Search among crystals of three elements for a crystal with the wanted band gap

Among 11 crystals of three elements, we look for one whose band gap equals 4.373 eV, within 0.200 eV, calculating one candidate after another with r2SCAN in VASP. Earlier calculations give the formation energy of each candidate, as listed below.

```
candidate         formation energy (eV/atom)
MgGa2O4 (spinel)                     -2.4117
CaZrO3 (Cmcm)                        -3.6101
Sc2InN3 (P-3m1)                      -1.4369
Si14GeC (P-4m2)                       0.0783
ZrHf3O8 (P-4m2)                      -3.8522
MgZnSe2 (Pmc2_1)                     -1.1454
SrZrO3 (Pnma)                        -3.6449
InAsO4 (P3_121)                      -1.5179
Al7Sb3P4 (R3m)                       -0.4448
AgBiSe2 (R-3m)                       -0.3179
Zn5SnTe6 (P3m1)                      -0.4509
```

Earlier results for crystals of three elements show that those with a higher formation energy mostly have a smaller band gap. This guides the choice of the next candidate.

1. A calculation on AgBiSe2 opens the search and returns 0.489 eV.
2. The result lies below the target. We move to a lower formation energy and take SrZrO3 (-3.6449 eV/atom), which yields 4.260 eV.

This meets the target of 4.373 eV, and the search stops after two runs.